Finding the share of Si replaced by Al that gives ScNbSi (Fmmm) a chosen lattice parameter a

We ask at which share of Si replaced by Al the lattice parameter a of ScNbSi (Fmmm) reaches 5.1743 Å within 0.0020 Å, and answer this with r2SCAN calculations in VASP 6.6.1. We compute this quantity only at 0, 8.33, 12.5 and 25 %.

The search begins at 12.5 %, which yields 5.1804 Å. A second run at 25 % gives 5.2066 Å. It is needed because the first value is too high and one run does not show which way to move. A linear estimate from the last two runs puts the target near 9.6 %, so we run at 8.33 %, the closest available setting, and obtain 5.1733 Å. This run satisfies the tolerance and completes the search.